Using PBEsol in VASP, we calculate the Debye temperature of 13 crystals of space group P31m that contain selenium in sequence until one reaches 225.0 K within 6.0 K. Previous calculations provide the following values of volume per atom for the candidates:

| candidate | volume per atom (Å³) |
|---|---|
| ZnBe3Cd2Te3Se3 | 24.027 |
| Mg3Zn2CdSe6 | 25.193 |
| Mg3Zn3TeSe5 | 25.208 |
| Mg6TeSe5 | 27.226 |
| Mg3Zn2CdSe3S3 | 23.404 |
| Mg6Te5Se | 32.065 |
| Mg3Zn3Te5Se | 29.472 |
| CdHg5Se6 | 28.916 |
| Cd5HgSe6 | 28.378 |
| Zn3Be3TeSe3S2 | 19.385 |
| Mg3ZnCd2Se3S3 | 24.343 |
| Mg6SeS5 | 23.082 |
| Zn3Be3Te2Se3S | 20.804 |

Earlier results for crystals of space group P31m that contain selenium show that a larger volume per atom mostly goes with a lower Debye temperature, which guides the choice of candidates. Starting with Zn3Be3Te2Se3S, we obtain a Debye temperature of 316.9 K. The result exceeds the target. We turn to Mg3Zn3TeSe5, whose volume per atom is larger at 25.208 Å³, and obtain 233.1 K. To lower the result, the search moves to a larger volume per atom with Mg6TeSe5 (27.226 Å³), which gives 225.1 K. This is the crystal sought, and the search ends after three runs.